In this part we want to find the biaxial strain in the (0001) plane at which the in-plane stress of LiNbO3 (R3c) reaches -2.2 GPa, within 0.3 GPa. To answer this we ran calculations with MACE-MPA-0 in MACE. Our choice was restricted to the settings we could actually run, which were -1.5, -0.75, +0.75 and +1.5 %.

The run at +0.75 % comes out at 1.5 GPa.

Since more stretching needs more tensile stress and our value was too high, it made sense to try -1.5 % next. That run gave -3.2 GPa.

Drawing a straight line through the last two results puts the target near -1.02 %, so we ran the closest available setting, -0.75 %, and got -1.6 GPa.

In the end no setting worked. The settings -1.5 % and -0.75 % are neighbours, and -2.2 GPa falls between their results, yet both miss the tolerance. The nearest is -0.75 %, giving -1.6 GPa, and a linear interpolation puts the target at roughly -1.03 %.